# Minimum direct gap among crystals of space group P3m1

Problem: which of 9 crystals of space group P3m1 has a minimum direct gap of 0.38 eV, to within 0.05 eV? We calculate the minimum direct gap with PBE in GPAW 26.7.0, one candidate at a time.

Before starting, it helps to collect what earlier calculations tell us about the volume per atom of each candidate:

```
candidate,volume per atom (Å³)
CaMg2BiP,26.019
AlBSbAs,21.064
Zn4SiGeO8,11.415
GeSnC2,14.321
HgPbTeS,35.782
CdHgS2,26.483
AgBiSe2,32.474
MgZnBeTe3,28.658
ZrHfSnO6,11.130
```

What we know from crystals of space group P3m1 is that a larger volume per atom tends to come with a smaller minimum direct gap. The choice of candidates follows from this.

The first candidate is GeSnC2, and its minimum direct gap comes out as 1.32 eV. The value exceeds the target, so CaMg2BiP, with a larger volume per atom of 26.019 Å³, comes next and gives 0.56 eV. Drawing a straight line through the last two results, we expect the target at a volume per atom of roughly 28.790 Å³. We take MgZnBeTe3 (28.658 Å³) and obtain 1.74 eV. Against the expected trend, MgZnBeTe3 takes us further from the target. The volume per atom alone does not decide the outcome, and we go on. To bring the result down, we pick a crystal with a larger volume per atom, namely HgPbTeS at 35.782 Å³. The calculation gives 0.39 eV. This crystal matches the target of 0.38 eV, and the search ends after four runs.